The strain along [100] under uniaxial stress is varied until the calculated mean nearest-neighbour distance of AuTe2Cl (Cmcm) comes within 0.001 Å of 2.854 Å. All runs use PBE in VASP. Runs are restricted to the settings -0.5, 0, +0.5 and +1 %.

The initial run is made at 0 % and gives 2.848 Å. At this stage the result was too low. It is known that stretching a crystal usually moves its atoms apart. Accordingly, the search moved to +0.5 %, where the calculated value was 2.851 Å. The straight line through the two most recent points crosses the target at about +1.00 %. A run at +1 %, the nearest available setting, gives 2.854 Å. As this is within the tolerance of the target value, no further runs were made. The search required three runs.